At which biaxial strain in the (0001) plane does the mean nearest-neighbour distance of K2TaNbO6 (R3m) reach 2.095 Å, within 0.001 Å? Calculations with PBE in Quantum ESPRESSO are used to answer this. Calculations are available at 0, +1.5, +3 and +4.5 % and at no other settings.

At 0 %, the starting point, the result is 2.100 Å. Too high a value from the first run, made at the end of the available range, leaves only one direction open. The next run therefore uses +1.5 % and gives 2.094 Å. The search ends here. At +1.5 % the value is 2.094 Å, close enough to 2.095 Å, and two runs were made in all. Between the calculated points, interpolation gives about +1.25 % as the setting for exactly 2.095 Å.